Screening crystals of space group Cm for a target transverse speed of sound

The question is which of 10 crystals of space group Cm has a transverse speed of sound of 2.790 km/s, within 0.080 km/s. The transverse speed of sound is calculated with PET-OMat-S in UPET, one candidate at a time. Earlier calculations give the following mean nearest-neighbour distances for the candidates:

| candidate | mean nearest-neighbour distance (Å) |
|---|---|
| Cu3Sn2Sb2 | 2.7033 |
| ZnIn2SeS3 | 2.4326 |
| Ga2In3N5 | 2.0314 |
| Al2Ga3Sb3P2 | 2.4870 |
| Ta2NbW3C6 | 2.2219 |
| TaWMo3 | 2.7351 |
| MnCr2CoB2 | 2.1356 |
| TaVAl2O8 | 1.8246 |
| CrW2MoN4 | 2.1131 |
| Al3GaIn2Sb2As4 | 2.5477 |

Earlier results for crystals of space group Cm show that those with a larger mean nearest-neighbour distance mostly have a lower transverse speed of sound. That is a useful guide when choosing the next candidate. For Al3GaIn2Sb2As4, the first one tried, the transverse speed of sound is 2.549 km/s. The result is below the target, so I moved to a crystal with a smaller mean nearest-neighbour distance, namely Al2Ga3Sb3P2 (2.4870 Å). That gives 2.779 km/s. So this crystal is the one, found after two runs.